## Finding the strain along [110] under uniaxial stress that gives NaBr (rock salt) a target volume per atom

The question here is at which strain along [110] under uniaxial stress the volume per atom of NaBr (rock salt) reaches 24.55 Å³, within 0.02 Å³, and we answer it with LDA calculations in CP2K. Runs are only possible at the following settings: -2, -1, 0, +1 and +2 %.

A first run at 0 % comes out at 24.64 Å³. Our current value is too high. Physics points the way here: stretching a crystal usually gives it more volume. Following that, we moved to -2 % and obtained 24.43 Å³. From a straight line through the previous two points, the target should lie at roughly -0.9 %. Running at the nearest setting, -1 %, gives 24.54 Å³. That is close enough to the target of 24.55 Å³, and no further runs are needed.